To find the pressure at which Ti2SnPbO6 (P4/mmm) has a minimum direct gap of 1.15 eV within 0.01 eV, runs at several settings are calculated with PBEsol in Quantum ESPRESSO 7.5. Calculations are available only at 0, 3, 6 and 9 GPa.

The first run, at 0 GPa, gives 1.25 eV. The search began at the end of the range of settings, where the result came out too high. This leaves settings on one side only. With 3 GPa the calculation gives 1.21 eV. The last step helped but fell short, so 6 GPa, further on, comes next. It yields 1.18 eV. By a linear estimate from the last two runs, the target lies at about 9.0 GPa. The closest setting that can be used is 9 GPa, and it gives 1.15 eV. Since the value is now within the tolerance, no further runs are needed. The search took four runs in all.